### Finding the biaxial strain in the (001) plane that gives Ga3Sb2As (Imm2) a chosen mean nearest-neighbour distance

The target is a mean nearest-neighbour distance of 2.543 Å for Ga3Sb2As (Imm2), with a tolerance of 0.001 Å. Runs with PBEsol in GPAW are made at different values of the biaxial strain in the (001) plane until it is met. Calculations are available only at 0, +0.8, +1.6 and +2.4 %.

The initial run is made at 0 % and gives 2.529 Å. The value so far is too low. It is known that stretching a crystal usually moves its atoms apart. The next run therefore uses +1.6 %, which gives 2.543 Å. The target of 2.543 Å is thus met within the tolerance. The search ends after two runs.